Using PBE in VASP 6.6.1, we look for the biaxial strain in the (100) plane at which the minimum direct gap of SiGeN2O (P2_1) comes to 3.95 eV, with a tolerance of 0.04 eV. Only the settings -3, -1.5, 0, +1.5 and +3 % are open to us for calculations.

We start at 0 % and obtain 3.64 eV. This is too low, and one run does not show which way to move, so we make a second run at +3 %. It gives 3.15 eV. A linear estimate from the last two points puts the target at about -1.9 %. The closest setting available is -1.5 %, and it yields 3.83 eV.

Since the last step brings us closer without reaching the target, we go on to -3 %, which gives 3.97 eV. This lies within the tolerance of the target, so the search ends after four runs. If we interpolate between the runs, we find that exactly 3.95 eV lies at about -2.79 %.

Here are all the runs described above, listed from first to last:

```
strain (%)	minimum direct gap (eV)
0	3.64
3	3.15
-1.5	3.83
-3	3.97
```